At what biaxial strain in the (0001) plane does the volume per atom of HfTiSi2C4 (P3m1) come to 12.6 Å³ within 0.1 Å³? I determined this with PBE calculations in GPAW. The available runs cover -3, -1.5, 0, +1.5 and +3 % and nothing in between.

Starting at -3 %, I obtain 12.0 Å³.

With the value too low, I used what is known from physics: stretching a crystal usually gives it more volume. That pointed me to -1.5 %, and the run gave 12.3 Å³.

Drawing a straight line through the last two results puts the target at about 0.0 %. At 0 %, the nearest setting I can use, the result is 12.6 Å³.

That is within the tolerance, so I ended the search here after three runs.

All runs described above are listed below in the order I made them.

\begin{tabular}{lr}
\hline
strain (\%) & volume per atom (Å³) \\
\hline
-3 & 12.0 \\
-1.5 & 12.3 \\
0 & 12.6 \\
\hline
\end{tabular}